The goal is the biaxial strain in the (001) plane that brings the mean nearest-neighbour distance of ZnS (zinc blende) to 2.3652 Å, within 0.0007 Å. We calculate with SevenNet-l3i5 in SevenNet. The data set contains runs at 0, +0.8, +1.6 and +2.4 % only.

We start at 0 % and obtain 2.3600 Å. The current value is too low, and stretching a crystal usually moves its atoms apart. The search therefore continues with +0.8 %, where it finds 2.3649 Å. That matches the target of 2.3652 Å within the tolerance, and the search ends after two runs.